Which of 13 crystals of space group P3m1 has a density of 4.5 g/cm³, within 0.2 g/cm³? The density is calculated with PET-MAD-S 1.6+D3(BJ) in UPET for one candidate at a time. The following table gives the known mean atomic mass of every candidate.

```
candidate	mean atomic mass (u)
HfSn3SeS7	69.83
ZnHgBiI	150.46
Ga3InSb4	101.38
AgAuBr2	116.16
W4Se3S5	94.38
WMoTe2SeS	107.67
Al4Se3S	47.11
MgPbSe2	97.36
MgCdS2	50.21
TiSi3C4	22.52
Al2InSb3	89.01
Zn6SeS5	52.63
TiSn4Se2S8	62.48
```

Earlier results for crystals of space group P3m1 show that those with a higher mean atomic mass mostly have a higher density. This relation guides the choice among the candidates.

First, MgPbSe2 is calculated. Its density comes out as 5.1 g/cm³. Too high a result calls for a lower mean atomic mass. The choice falls on Al2InSb3, whose mean atomic mass is 89.01 u, and it gives 4.8 g/cm³. The last two results, joined by a straight line, point to a mean atomic mass of about 80.66 u. The next candidate is HfSn3SeS7, whose mean atomic mass of 69.83 u comes closest, and it gives 5.0 g/cm³. The result for HfSn3SeS7 moved away from the target, against the rule of thumb, so the mean atomic mass is not all that counts. The search goes on. To bring the value down, a crystal with a lower mean atomic mass is needed. TiSn4Se2S8, with 62.48 u, gives 4.6 g/cm³. This crystal meets the target, and the search ends after four runs.